**Finding the pressure that gives GaIn3Sb2P2 (Cmm2) the wanted lattice parameter c**

This search looks for the pressure that gives GaIn3Sb2P2 (Cmm2) a lattice parameter c of 6.0938 Å, within 0.0060 Å. All runs use PET-OMAD-S in UPET 0.3.1. Runs can only be done at the following settings: 0, 1, 2, 3 and 4 GPa.

The first result, at 0 GPa, is 6.1324 Å. Running 1 GPa next gives 6.0955 Å. The choice of side comes from the fact that pressure usually shortens the lattice parameters, and the value before it was too high. With that, the result is inside the tolerance and no further runs are needed.